Among 9 crystals that contain gold, find one with a volume per atom of 18.488 Å³ (tolerance 0.400 Å³). Calculations: r2SCAN+D4 in VASP, one candidate per run.

The mean atomic mass is already known for each candidate:

```json
[
  {"candidate": "InAu2Bi3", "structure": "P4/mmm", "mean atomic mass (u)": 189},
  {"candidate": "In2Au", "structure": "antifluorite", "mean atomic mass (u)": 142},
  {"candidate": "Ga2Au", "structure": "antifluorite", "mean atomic mass (u)": 112},
  {"candidate": "CuAu3", "structure": "Cu3Au type", "mean atomic mass (u)": 164},
  {"candidate": "BaAlAuH6", "structure": "F-43m", "mean atomic mass (u)": 41},
  {"candidate": "Li2AuSb", "structure": "F-43m", "mean atomic mass (u)": 83},
  {"candidate": "ZnAu", "structure": "CsCl type", "mean atomic mass (u)": 131},
  {"candidate": "NaAuC2N2", "structure": "R-3", "mean atomic mass (u)": 45},
  {"candidate": "AuSb2", "structure": "fluorite", "mean atomic mass (u)": 147}
]
```

Going by past results for crystals that contain gold, those with a higher mean atomic mass mostly show a larger volume per atom, and the candidate is chosen accordingly. First up: AuSb2, giving 26.276 Å³. Above the target. A lower mean atomic mass is tried with NaAuC2N2 (45 u), which gives 16.806 Å³. As the value fell short of the target, Li2AuSb, whose mean atomic mass is higher at 83 u, was calculated next and gave 17.307 Å³. Too low. A higher mean atomic mass should help, so the next candidate is Ga2Au, with a mean atomic mass of 112 u. It gives 18.663 Å³. It matches 18.488 Å³, which ends the search after four runs.